The aim is to find the biaxial strain in the (0001) plane at which the mean nearest-neighbour distance of Zn2Co3O8 (P6_3mc) reaches 1.8751 Å, to within 0.0006 Å. This is answered with r2SCAN calculations in VASP. It should be borne in mind that the workflow permits runs at -1, -0.5, 0, +0.5 and +1 % alone.

The search begins at 0 %, where the value is 1.8717 Å.

The value so far is too low. Since stretching a crystal usually moves its atoms apart, the next setting lies on the side this indicates, and +0.5 % gives 1.8750 Å.

The result is within tolerance, which concludes the search.